Among 8 crystals of space group R3m, one with a formation energy of −0.618 eV/atom, within 0.040 eV/atom, was sought. Candidates were calculated one after another with PBEsol in the unnamed code.

Each candidate's volume per atom, as obtained in earlier calculations, is given in the following table.

```
candidate    volume per atom (Å³)
ZrTaSiC                     14.70
ZnCdO2                      13.78
Al2CO                       11.39
Mg2Cd2TeSe3                 28.74
Si3Ge4Sn                    22.95
TiWCN                        9.87
Hf6NbC4N3                   11.76
BeGeAs2                     19.59
```

Earlier data on crystals of space group R3m linked a larger volume per atom with a higher formation energy in most cases. This relation, limited to crystals of space group R3m, directed the search.

For ZnCdO2, the first candidate, the result was −1.188 eV/atom.

The result lay below the target. The next candidate, Si3Ge4Sn, had a larger volume per atom (22.95 Å³) and gave 0.062 eV/atom.

A linear estimate from the last two results placed the target near a volume per atom of 17.96 Å³. The closest candidate left was BeGeAs2, at 19.59 Å³, which gave −0.109 eV/atom.

Too high. A smaller volume per atom was sought, and ZrTaSiC, at 14.70 Å³, gave −0.612 eV/atom.

This was the crystal sought, and the search for −0.618 eV/atom ended after four runs.